This search seeks the thickness of a film with (11-20) faces at which the minimum direct gap of MgHgO2 (P3m1) equals 1.58 eV within 0.05 eV, computed with PBE in SIESTA 5.4.2. Before these calculations, each structure was relaxed with PBEsol. The accessible settings are restricted to 5.1, 6.7, 8.4 and 10.1 Å.

The run at 8.4 Å returns 1.04 eV.
The result lies below the target. To find the direction, we calculate at 6.7 Å and obtain 1.57 eV.
The result lies within tolerance, so the search stops after two runs.